## Screening crystals that contain magnesium for a specified band gap

Find, among 11 crystals that contain magnesium, one with a band gap of 2.74 eV within 0.20 eV. Each candidate is calculated in turn with HSE06@PBE in GPAW. All crystal structures had first been relaxed with PBEsol.

Known beforehand is the mean atomic mass of every candidate:

```json
[
  {"candidate": "NaMgHI2 (P2/m)", "mean atomic mass (u)": 60.4},
  {"candidate": "MgSnO2 (P2_1/m)", "mean atomic mass (u)": 43.8},
  {"candidate": "Ca2MgBi2H4O10 (P-1)", "mean atomic mass (u)": 36.1},
  {"candidate": "Mg2ZrHfO6 (I4/m)", "mean atomic mass (u)": 41.4},
  {"candidate": "MgZr2O5 (Cmcm)", "mean atomic mass (u)": 35.8},
  {"candidate": "Mg4Se3S (Cm)", "mean atomic mass (u)": 45.8},
  {"candidate": "NaLaMg4As4 (P2/m)", "mean atomic mass (u)": 55.9},
  {"candidate": "K2MgF4 (I4/mmm)", "mean atomic mass (u)": 25.5},
  {"candidate": "LiMg2Ag3C4O12 (P1)", "mean atomic mass (u)": 28.1},
  {"candidate": "MgAl2GeN4 (I-4)", "mean atomic mass (u)": 25.9},
  {"candidate": "Mg2TeSe (P-4m2)", "mean atomic mass (u)": 63.8}
]
```

Earlier results for crystals that contain magnesium show mean atomic mass and band gap mostly moving in opposite directions: a higher mean atomic mass, a smaller band gap. The next candidate is chosen accordingly.

Candidate 1 is MgAl2GeN4, which gives 4.38 eV. The result is above the target, so we move to a higher mean atomic mass and take Ca2MgBi2H4O10, at 36.1 u. Result: 3.02 eV. To bring the value down, we choose a higher mean atomic mass. Mg2ZrHfO6 has 41.4 u and gives 3.65 eV. The value for Mg2ZrHfO6 is further off than before, against the rule of thumb. Mean atomic mass is not all that matters, and the search continues. Since the value is too high, MgSnO2 follows, its mean atomic mass being higher at 43.8 u. It yields 2.60 eV. This is the one looked for. It agrees with 2.74 eV within the tolerance.